The question is which of 14 crystals that contain gallium has a minimum direct gap of 1.19 eV, within 0.08 eV. We calculate the minimum direct gap for one candidate at a time, with r2SCAN+D4 in the unnamed plane-wave code. We begin from values obtained in earlier calculations. The formation energy of each candidate is shown below.

```
candidate	formation energy (eV/atom)
GaIn3Cd2O8 (R-3m)	-1.767
GaIn2P3 (P3m1)	-0.382
Zn2GaIn3O8 (R-3m)	-1.840
GaInCdO4 (Imma)	-1.806
GaInSeS (P-6m2)	-0.689
Ga7As6P (R3m)	-0.454
GaIn3As4 (Pmm2)	-0.377
Ga2SeS (P-6m2)	-0.746
Ga5As2P3 (R3m)	-0.485
Ga3InSe2S2 (P3m1)	-0.721
GaN (wurtzite)	-0.721
GaBPN (P-6m2)	-0.154
GaInSe2 (P6_3mc)	-0.645
LuGaO3 (R-3)	-2.941
```

To guide the choice, we rely on a trend seen in earlier results for crystals that contain gallium: where the formation energy is higher, the minimum direct gap is mostly smaller.

The first candidate is Ga3InSe2S2. Its minimum direct gap comes out as 1.53 eV. The value exceeds the target. A candidate with a higher formation energy is Ga7As6P (-0.454 eV/atom), and its result is 1.18 eV. This crystal is therefore the one we were looking for, and the search ends after two runs.